**Screening crystals that contain oxygen by minimum direct gap**

We look for a crystal among 17 crystals that contain oxygen whose minimum direct gap is 2.3 eV, within 0.1 eV. The minimum direct gap is calculated with PBEsol, using the unnamed plane-wave code, for one candidate after the other. From earlier calculations, the candidates have the following values of formation energy.

```
candidate   structure  formation energy (eV/atom)
SrHfAl2O6      P4/mmm                       −3.00
ZrTi2Pb3O9       Pmm2                       −2.42
Si3GeO8          P2/m                       −2.51
Sr2HfGeO6       Fm-3m                       −2.90
YTaO4            P2_1                       −3.28
Zn4SiSnO8         I-4                       −1.73
LaIn2BiO6         R32                       −1.92
Ba3In2S3O3       Imm2                       −1.73
CaZrTiPbO6       Pmm2                       −2.84
ZrTi2Pb3O9       Cmmm                       −2.40
ZrHfSiGeO8        I-4                       −2.91
SrCaZr2O6      P4/mmm                       −3.25
GeSnO4           C2/m                       −1.44
ZrHfTi2O8          Cm                       −3.30
WMoO6          P4/nmm                       −2.08
Al4O5            Cmcm                       −2.61
CaZn3O4            Cm                       −1.78
```

Among crystals that contain oxygen, earlier results suggest that the minimum direct gap is mostly smaller when the formation energy is higher. The search makes use of this trend.

A first calculation for Ba3In2S3O3 gives 1.0 eV.

That is too low. Moving to a lower formation energy, we take ZrTi2Pb3O9 (Pmm2), whose formation energy is −2.42 eV/atom. Its result is 2.3 eV.

Since this is close enough to 2.3 eV, we have found the crystal and stop here after two runs.